This search looks for the biaxial strain in the (010) plane that brings the mean nearest-neighbour distance of AlIn6As6P (Cm) to 2.557 Å, to within 0.002 Å, using PBEsol calculations in VASP 6.6.1. Only the settings -1, 0, +1 and +2 % are supported for runs.

A first calculation at +1 % gives 2.579 Å. The result is too high, and because stretching a crystal usually moves its atoms apart, the search moves to 0 %. This run gives 2.568 Å. Drawing a straight line through the last two results puts the target near -1.0 %. The next run uses -1 % and gives 2.556 Å. The target of 2.557 Å is met within the tolerance after three runs.

The table below lists all runs described above, in the order in which they were made.

| strain (%) | mean nearest-neighbour distance (Å) |
|---|---|
| 1 | 2.579 |
| 0 | 2.568 |
| -1 | 2.556 |